Which strain along [001] under uniaxial stress gives SiO2 (C222_1) the wanted band gap

At what strain along [001] under uniaxial stress does the band gap of SiO2 (C222_1) reach 8.72 eV, within 0.01 eV? Calculations with G0W0@PBE in VASP 6.6.1 answer the question. The crystal structures were relaxed beforehand with r2SCAN. Runs were possible at a fixed set of values, namely 0, +1, +2 and +3 %.

A first run at 0 % returns 8.79 eV. The first result, from an end of the range, was too high. All remaining settings lie on one side of it. The next choice is +2 %. That run returns 8.73 eV. That counts as a match for 8.72 eV. The search stops after two runs.